Finding the strain along [110] under uniaxial stress that gives GeO2 (rutile) the wanted uniaxial stress

To find at which strain along [110] under uniaxial stress the uniaxial stress of GeO2 (rutile) comes to -4.9 GPa, within 0.9 GPa, we ran calculations with rigid-ion Morse in LAMMPS. The available settings are limited to -2, -1, +1 and +2 %, and no runs are possible between or beyond them.

Starting at +1 %, the calculation gives 4.2 GPa.

With the result too high, the choice of the next setting follows from the fact that more stretching needs more tensile stress. Running -1 % gives -4.6 GPa.

This meets the tolerance, and no further runs are needed.